Screening of crystals that contain oxygen for a target mean nearest-neighbour distance

Which of 13 crystals that contain oxygen has a mean nearest-neighbour distance of 2.156 Å, to within 0.010 Å, is determined by calculating one candidate after another with MACE-MPA-0 in MACE 0.3.16.

The following table gives the known mean atomic mass of each candidate.

| candidate | structure | mean atomic mass (u) |
|---|---|---|
| Zr3HfO8 | C2/c | 48.35 |
| Gd2SeO2 | I4/mmm | 85.09 |
| K3As5O9 | P31m | 37.41 |
| Ba2GeSnO6 | P4/mmm | 56.20 |
| SrZr2PbO6 | Pmm2 | 57.33 |
| RbNbO3 | Amm2 | 45.27 |
| ZrHf2GeO8 | Cmmm | 54.07 |
| Rb2Hf2O5 | P4/mmm | 67.55 |
| AlGaIn2O4 | P-31m | 48.79 |
| SrCu3O4 | P4/mmm | 42.78 |
| SrCaHfSnO6 | Pmmm | 52.09 |
| KSrHfBiO6 | F-43m | 61.02 |
| Sr2NbRuO6 | C2/m | 46.52 |

The choice of the next candidate was guided by earlier results for crystals that contain oxygen, according to which the mean nearest-neighbour distance mostly rises with the mean atomic mass.

The search is started with SrCu3O4, which gives 2.035 Å. A crystal with a higher mean atomic mass is required because the result lies below the target. ZrHf2GeO8, with a mean atomic mass of 54.07 u, is calculated next and gives 2.007 Å. Against the expected tendency, ZrHf2GeO8 gives a value further from the target, so the mean atomic mass cannot be the sole criterion. Further calculations are performed. As the value falls short of the target, a candidate with a higher mean atomic mass is chosen, namely Rb2Hf2O5 (67.55 u), which yields 2.242 Å. The straight line through the latest two results reaches the target near a mean atomic mass of 62.62 u. KSrHfBiO6, whose mean atomic mass of 61.02 u is the closest of the remaining candidates, is calculated next and gives 2.248 Å. The result for KSrHfBiO6 moved away from the target, contrary to the rule of thumb, so the mean atomic mass alone does not determine the outcome. The search is continued. With the result above the target, Ba2GeSnO6 is selected next for its lower mean atomic mass of 56.20 u. This yields 2.159 Å. As this value lies within the tolerance of the target, the search among the crystals was concluded with this candidate.